Target for this search: a minimum direct gap of 3.232 eV, within 0.020 eV, among 12 crystals that contain molybdenum. Candidates are calculated in turn with optB88-vdW in CP2K. The crystal structures used here had been relaxed beforehand with PBE+D3(BJ).

The mean atomic mass is already known for each candidate and is listed below.

```
candidate  structure  mean atomic mass (u)
WMo3S8         P-6m2                    61
Mo4Se7S         P3m1                    81
Mo2SeS3       P2_1/m                    61
WMoSe4          Pmma                    99
W3MoS8          Pmm2                    75
Mo2TeS3         Imm2                    69
W3MoSe8         Imm2                   107
Mo2SeS3         P3m1                    61
CdMoTeO6     P-42_1m                    48
WMoTe2Se2       P3m1                   115
WMoSe4          C2/m                    99
WMoSe2S2        P3m1                    84
```

For crystals that contain molybdenum, earlier results indicate that minimum direct gap mostly falls where mean atomic mass is higher. The search uses this to pick candidates.

The search begins with Mo2TeS3, which gives 0.650 eV. Too low. Next is CdMoTeO6, whose mean atomic mass of 48 u is lower, with a result of 3.219 eV. The search is complete after two runs, since this crystal meets the target.